Using PBEsol in GPAW 26.7.0 with local orbitals, the electron affinity of 9 films that contain sulfur is calculated one at a time until one comes to 4.447 eV, within 0.080 eV. I should mention that the geometries were relaxed with r2SCAN before these calculations were done. Earlier calculations give the band gap for every candidate, as follows:

```
candidate	crystal structure	film	band gap (eV)
Pb3Se2S(11-20)	P-3m1	8.5 Å	1.11
CdS(11-20)	wurtzite	10.3 Å	1.70
ZnGa2S4(101)	I-42m	9.3 Å	2.04
HfTiS4(010)	Cmmm	8.4 Å	0.27
ZrHfS4(100)	I-4m2	10.1 Å	0.80
BaMoS4(001)	I4_1/a	8.1 Å	1.26
Cd2SeS(100)	Pmn2_1	6.3 Å	1.64
Cd3SeS2(010)	Imm2	12.6 Å	1.23
Zn2BeS3(11-20)	P3m1	3.7 Å	3.62
```

What helps here is that, for films that contain sulfur, earlier results show a larger band gap mostly going with a smaller electron affinity. I picked candidates on that basis.

The first calculation, for Zn2BeS3(11-20), gave 2.785 eV. The value is too low, so the next choice was ZnGa2S4(101), whose band gap is smaller at 2.04 eV. It came out at 4.199 eV. The linear estimate from the last two results is a band gap of about 1.76 eV. The remaining candidate nearest to that is CdS(11-20), at 1.70 eV, and it gave 4.424 eV. With 4.424 eV, CdS(11-20) meets the target of 4.447 eV. In all, this took three runs.